This search looks for the biaxial strain in the (001) plane at which the mean nearest-neighbour distance of Zn4PdPt3 (Pmm2) equals 2.6105 Å, to within 0.0008 Å. All runs are done with PBEsol in VASP. The search is limited to the settings 0, +0.75, +1.5 and +2.25 %, since runs are possible there and nowhere else.

The first run, at 0 %, gives 2.6149 Å. An end setting was tried first, and the value it gave lies above the target. The remaining candidates are therefore all on one side. +1.5 % is next and yields 2.6081 Å. A linear estimate from the last two runs points to about +0.97 %. The closest setting on offer is +0.75 %. It gives 2.6120 Å. The target of 2.6105 Å falls between two neighbouring settings, +0.75 % and +1.5 %. Neither result is close enough. The closer of the two is +0.75 %, which gives 2.6120 Å. Drawing a straight line between the results, the target corresponds to about +1.04 %.